Locating a crystal with a given volume per atom among crystals of two elements

For 12 crystals of two elements, a volume per atom of 21.05 Å³ is sought, within 1.00 Å³. One candidate at a time is calculated, using optPBE-vdW in VASP 6.6.1.

The candidates are listed below, with their known mean atomic mass.

```
candidate,structure,mean atomic mass (u)
SnSe2,CdI2 type,92.2
PtS2,CdI2 type,86.4
BAs,zinc blende,42.9
MgTe,wurtzite,76.0
TiO2,P4_2/mnm,26.6
GaF,zinc blende,44.4
AlRu,CsCl type,64.0
PbTe,rock salt,167.4
LaTe,rock salt,133.3
MgO2,Pa-3,18.8
HfO2,rutile,70.2
PbSe,rock salt,143.1
```

Earlier results for crystals of two elements show that those with a higher mean atomic mass mostly have a larger volume per atom. This is used to guide the choice.

The first choice is PbTe, with a result of 35.94 Å³. This is too high. So a crystal with a lower mean atomic mass is taken next: SnSe2, with 92.2 u. It gives 27.85 Å³. By a linear estimate, a mean atomic mass of about 29.0 u is needed. The closest remaining candidate is TiO2 (26.6 u). The result is 10.71 Å³. The last two results are joined by a straight line. It meets the target near a mean atomic mass of 66.2 u. So AlRu is taken, at 64.0 u, and gives 13.64 Å³. Too low a value is found. Next comes PtS2, whose mean atomic mass is higher, at 86.4 u. The result is 19.69 Å³. Among the untried candidates, none has a mean atomic mass between 86.4 u and 92.2 u. This interval is where the wanted crystal is expected, given the results so far and the search rule. The search is therefore ended without a hit. The closest value was 19.69 Å³, for PtS2.